We search 9 crystals with the rock-salt structure for a lattice parameter a of 5.6000 Å, within 0.0700 Å, calculating one candidate at a time with LDA in ABINIT.

The table gives the mean atomic mass of each candidate, which we know from the start:

| candidate | mean atomic mass (u) |
|---|---|
| HfC | 95.25 |
| ZrC | 51.62 |
| CoO | 37.47 |
| PbS | 119.63 |
| YbP | 102.01 |
| TiC | 29.94 |
| NdSb | 133.00 |
| TmSb | 145.34 |
| SmS | 91.21 |

Among crystals with the rock-salt structure, a higher mean atomic mass mostly goes with a larger lattice parameter a, judging by earlier results. That guides our choice here. First up is TmSb. It comes out at 6.0555 Å. That is too high, so we pick a crystal with a lower mean atomic mass: PbS, at 119.63 u, which gives 5.8408 Å. A straight line through the last two results aims at a mean atomic mass near 90.79 u. So we run SmS, whose mean atomic mass of 91.21 u is the closest left, and get 5.6173 Å. This crystal fits 5.6000 Å, and the search ends here after three runs.